Picking out one of the crystals of space group P2 with a given minimum direct gap

Which of these 8 crystals of space group P2 has a minimum direct gap of 3.393 eV, give or take 0.100 eV? We go through them one by one, computing the minimum direct gap with rSCAN in VASP. Here is the mean nearest-neighbour distance for each candidate, taken from earlier calculations:

\begin{tabular}{lr}
\hline
candidate & mean nearest-neighbour distance (Å) \\
\hline
MgZnW2O8 & 1.8728 \\
LuScTa2O8 & 1.9641 \\
YScTa2O8 & 1.9656 \\
ScTa2AlO8 & 1.9262 \\
GeSn3O8 & 1.9584 \\
MgZnMo2O8 & 1.8499 \\
MgZnTe2O8 & 1.9135 \\
LaScTa2O8 & 1.9785 \\
\hline
\end{tabular}

We lean on earlier results for crystals of space group P2 here, which show that those with a larger mean nearest-neighbour distance mostly also have a larger minimum direct gap. We start with MgZnMo2O8, and its minimum direct gap comes out as 2.744 eV. The value is too low. The next choice is therefore MgZnW2O8, which has a larger mean nearest-neighbour distance of 1.8728 Å, and its result is 3.438 eV. So the search stops here, since this crystal is the one we were after, found after two runs.